## Controlling the mean nearest-neighbour distance of Zr3Ru2WSi3 (Amm2) with the biaxial strain in the (001) plane

Our aim is a mean nearest-neighbour distance of 2.5795 Å for Zr3Ru2WSi3 (Amm2), within 0.0020 Å, by choosing the biaxial strain in the (001) plane. We find the right setting through PET-OMAD-S calculations done with UPET 0.3.1. Calculations can be run only at the settings -1.5, 0, +1.5 and +3 %.

At 0 %, the first calculation yields 2.5658 Å. We know that stretching a crystal usually moves its atoms apart. With the current value too low, this points to +1.5 % as the next setting, and the run there gives 2.5809 Å. This value is close enough to the target, so the search is finished. To hit 2.5795 Å exactly, interpolation between the runs suggests a setting of about +1.36 %.